Searching among crystals that contain antimony for a prescribed effective electron mass

Using HSE06 in the unnamed code, we calculate the effective electron mass of 12 crystals that contain antimony in sequence until one reaches 0.343 mₑ within 0.010 mₑ. The crystal structures were relaxed beforehand with r2SCAN. Earlier calculations give the band gap of each candidate:

```json
[
  {"candidate": "Al6SbAs3P2", "structure": "P3m1", "band gap (eV)": 1.13},
  {"candidate": "Hf2InPt2Sb", "structure": "I-42d", "band gap (eV)": 1.18},
  {"candidate": "AlGa2In2Sb5", "structure": "I-4m2", "band gap (eV)": 0.72},
  {"candidate": "AlGaSbAs", "structure": "P3m1", "band gap (eV)": 0.37},
  {"candidate": "AlGaSbP", "structure": "P3m1", "band gap (eV)": 0.88},
  {"candidate": "GaIn5SbP5", "structure": "Pmm2", "band gap (eV)": 0.75},
  {"candidate": "B3SbAsP", "structure": "P3m1", "band gap (eV)": 1.06},
  {"candidate": "Al3SbAsP", "structure": "P3m1", "band gap (eV)": 1.12},
  {"candidate": "Cd2Ge2Sb3P", "structure": "C2", "band gap (eV)": 0.36},
  {"candidate": "B6Sb5P", "structure": "P31m", "band gap (eV)": 1.34},
  {"candidate": "B6SbP5", "structure": "P31m", "band gap (eV)": 1.70},
  {"candidate": "Sr2Ca2BiSbO", "structure": "I4mm", "band gap (eV)": 1.41}
]
```

Among crystals that contain antimony, previous calculations indicate that those with a larger band gap tend to have a larger effective electron mass. The search uses this trend. The search begins with AlGa2In2Sb5. Its calculated effective electron mass is 0.042 mₑ. The value is too low. Next comes B6Sb5P, with a larger band gap of 1.34 eV, giving 0.285 mₑ. A linear estimate from the last two results places the target near a band gap of 1.49 eV. The closest remaining candidate, Sr2Ca2BiSbO at 1.41 eV, yields 0.215 mₑ. Contrary to the expected trend, Sr2Ca2BiSbO moves the result away from the target. The band gap is clearly not the whole story. Since the value lies below the target, we choose B6SbP5, a crystal with a larger band gap (1.70 eV). It returns 0.341 mₑ. With the target of 0.343 mₑ met, this crystal is the one sought, found after four runs.